Screening sheets that contain sulfur by effective electron mass

Among 14 sheets that contain sulfur, the aim is one with an effective electron mass of 0.33 mₑ, within 0.02 mₑ. Candidates are calculated one after another with optB88-vdW in CP2K.

For each candidate, the minimum direct gap is known from previous calculations:

\begin{tabular}{lrr}
\hline
candidate & form & minimum direct gap (eV) \\
\hline
Zr2PtSnS8 & 2 layers & 1.062 \\
Hf2SnS6 & single layer & 1.575 \\
Ge5Pb3Se5S3 & single layer & 1.144 \\
W2Se3S & 2 layers & 1.472 \\
SnSeS & single layer & 1.312 \\
Bi5SbS9 & single layer & 1.159 \\
Ge5Sn3Se5S3 & single layer & 1.264 \\
GeSb2Te2S2 & single layer & 0.512 \\
HfPtSe2S2 & single layer & 0.968 \\
WMoS4 & single layer & 1.710 \\
Sb2S3 & 3 layers & 0.426 \\
Hf3Se5S & 2 layers & 1.427 \\
Al2SeS & 2 layers & 2.601 \\
HfSeS & 2 layers & 0.832 \\
\hline
\end{tabular}

For sheets that contain sulfur, earlier results show a larger effective electron mass mostly in those with a larger minimum direct gap. The search follows this. For Al2SeS, the first candidate, the result is 0.51 mₑ. Since the value is too high, the next choice is WMoS4, whose minimum direct gap is smaller at 1.710 eV. The result is 0.41 mₑ. A linear estimate through the last two results puts the minimum direct gap at about 0.997 eV. The nearest remaining crystal, HfPtSe2S2 at 0.968 eV, gives 0.41 mₑ. Too high. I moved to a smaller minimum direct gap with GeSb2Te2S2 (0.512 eV), which gives 0.15 mₑ. The last two results give a linear estimate of about 0.828 eV for the minimum direct gap. Among the remaining candidates, HfSeS is nearest at 0.832 eV. It gives 0.33 mₑ. This crystal is the one being sought, so the search ends after five runs.